# Tuning the band gap of PbTiO3 (P4mm) through the strain along [110] under uniaxial stress

The question here is at which strain along [110] under uniaxial stress the band gap of PbTiO3 (P4mm) comes to 1.60 eV, to within 0.01 eV. Calculations with PBEsol in VASP 6.6.1 are used to find it. Keep in mind that runs are possible at 0, +1.5, +3 and +4.5 % and at no other settings.

Our starting point is 0 %. There the result is 1.65 eV. Too high at the first, end-of-range setting. That leaves settings on one side only. The next, +3 %, gives 1.60 eV. That lies close enough to the target of 1.60 eV, and the search is complete after two runs.